**Screening crystals of three elements by density**

This search runs through 11 crystals of three elements one by one. It stops at a density of 4.24 g/cm³, within 0.20 g/cm³. All calculations use LDA in GPAW.

The table below gives the known mean atomic mass of each candidate.

<table>
<tr><th>candidate</th><th>structure</th><th>mean atomic mass (u)</th></tr>
<tr><td>CrBC</td><td>P-6m2</td><td>24.94</td></tr>
<tr><td>NbPt2Si3</td><td>Pmc2_1</td><td>94.55</td></tr>
<tr><td>CdSiBi2</td><td>P3m1</td><td>139.61</td></tr>
<tr><td>NaScO2</td><td>R-3m</td><td>24.99</td></tr>
<tr><td>MnZn2Ni</td><td>P4/mmm</td><td>61.10</td></tr>
<tr><td>ZrTiSi2</td><td>Pmc2_1</td><td>48.82</td></tr>
<tr><td>HfTiC</td><td>R3m</td><td>79.46</td></tr>
<tr><td>TiMo3N4</td><td>P-3m1</td><td>48.97</td></tr>
<tr><td>MgAl2C2</td><td>P-3m1</td><td>20.46</td></tr>
<tr><td>BeWO4</td><td>F-43m</td><td>42.81</td></tr>
<tr><td>YMgGa</td><td>P-62m</td><td>60.98</td></tr>
</table>

Earlier results for crystals of three elements show a trend. Those with a higher mean atomic mass mostly have a higher density. This guides the choice. First up: MgAl2C2, with a calculated density of 3.06 g/cm³. The result is too low. Next is BeWO4, with a higher mean atomic mass (42.81 u). It gives 3.68 g/cm³. The linear estimate calls for a mean atomic mass near 63.00 u. The closest remaining candidate is MnZn2Ni, with 61.10 u. The result is 8.80 g/cm³. By a linear estimate, the target lies near a mean atomic mass of 44.81 u. The next candidate is ZrTiSi2 (48.82 u), the closest left. It gives 5.18 g/cm³. The search ends without a match. Based on the results so far and the rule that guided the search, the wanted crystal should have a mean atomic mass between 42.81 u and 48.82 u. No untried candidate falls in that range. The closest result was that of BeWO4, at 3.68 g/cm³.